This search looks for the biaxial strain in the (0001) plane that gives VMnB2O6 (R-3) an in-plane stress of 2.101 GPa. The tolerance is 0.500 GPa. Each run uses SevenNet-l3i5 in SevenNet 0.13.0. The search is limited to -1.6, -0.8, +0.8 and +1.6 %. Runs cannot be made at any other setting.

First run: at -1.6 %, the value is -4.868 GPa. The value so far is too low. It is known that more stretching needs more tensile stress. The next setting is therefore +0.8 %. It gives 2.312 GPa. That is close enough to 2.101 GPa. No further runs are needed.